### Screening crystals that contain barium for band gap

Exercise: which of 9 crystals that contain barium has a band gap of 2.44 eV, within 0.20 eV? The band gap is calculated one candidate at a time with PBEsol in the unnamed plane-wave code. From earlier calculations, the candidates have the following formation energy:

| candidate | formation energy (eV/atom) |
|---|---|
| BaCl2 (P-62m) | −2.65 |
| BaMgGa (P4/nmm) | −0.33 |
| Ba2SrPbI2Cl2F4 (Pm) | −2.79 |
| BaGa3Cu (I4mm) | −0.38 |
| Ba2TiSiO6 (Fm-3m) | −3.00 |
| BaCdSO (Cmcm) | −1.65 |
| BaSrHfTiO6 (P4_2/mmc) | −3.31 |
| Ba2ScCu3O7 (Pmmm) | −1.85 |
| BaSi2 (P4_332) | −0.43 |

Earlier results for crystals that contain barium show that those with a higher formation energy mostly have a smaller band gap. This guides the choice of the next candidate.

Start with BaGa3Cu. The result is 0.00 eV. This is too low, so a crystal with a lower formation energy is tried next: Ba2ScCu3O7, whose formation energy is −1.85 eV/atom. It gives 0.00 eV. The result falls short of the target. We therefore choose BaSrHfTiO6, whose formation energy is lower (−3.31 eV/atom), and obtain 2.42 eV. The result meets the target of 2.44 eV, so this is the crystal that was looked for.